At what biaxial strain in the (111) plane does ZnTe (zinc blende) attain a band gap of 1.592 eV, to within 0.010 eV? Calculations with r2SCAN in VASP are used to answer this. Within this study, a crystal can be evaluated at 0, +0.75, +1.5 and +2.25 % only.

Starting at 0 %, one obtains 1.798 eV. The first run used the extreme setting, and the value it gave is too high. Only settings on one side of the range remain, so +1.5 % is tried next. It gives 1.594 eV. This is within the tolerance around the target, and no further runs are needed. The search required two runs in total.